Calculations with PBEsol in VASP 6.6.1 were made to find at which share of Zr replaced by Ti the bulk modulus of ZrH2 (I4/mmm) would come to 144.28 GPa, with a tolerance of 0.90 GPa. No settings other than 0, 25, 75 and 100 % could be used for the runs.

The value obtained in the first run, at 75 %, was 145.96 GPa. The value was too high. Since one run alone did not indicate the direction, a second one followed at 0 %, giving 141.20 GPa.

By a linear estimate through the last two points, the target lay at about 49 %. At 25 %, the nearest setting that could be used, the result was 141.36 GPa. The search ended without success. Between the neighbouring settings 25 % and 75 % the result crossed the target of 144.28 GPa, but both values lay outside the tolerance. The nearer of the two was 75 %, at 145.96 GPa, and a straight line between them gave about 57 % for the target.